Picking out a crystal of wanted band gap from crystals that contain aluminium

Among 13 crystals that contain aluminium, we look for a band gap of 2.24 eV within 0.09 eV. Candidates are run one after another with LDA in GPAW.

Below, each candidate is listed with its mean nearest-neighbour distance from earlier calculations.

```
candidate           mean nearest-neighbour distance (Å)
AlSb (zinc blende)                                 2.64
Al3InP4 (Pm)                                       2.37
Zn3Al3As2PS3 (Cm)                                  2.32
Al2Si2O7 (Fd-3m)                                   1.80
AlInO3 (R-3c)                                      1.93
MnAlCu2 (Heusler)                                  2.50
AlGaNi2 (Heusler)                                  2.46
AlCdPS (R3m)                                       2.35
Al3InN4 (Pm)                                       1.90
AlFe2Sn (Heusler)                                  2.54
AlSe (P-6m2)                                       2.43
Al2NiCu (Heusler)                                  2.49
GaAl3As4 (Cm)                                      2.44
```

The choice is guided by earlier results for crystals that contain aluminium: where the mean nearest-neighbour distance is larger, the band gap is mostly smaller.

A first run on MnAlCu2 yields 0.00 eV. Below target, so we choose a smaller mean nearest-neighbour distance. Al3InN4 (1.90 Å) gives 2.28 eV. That matches the target of 2.24 eV, and the search among crystals stops here.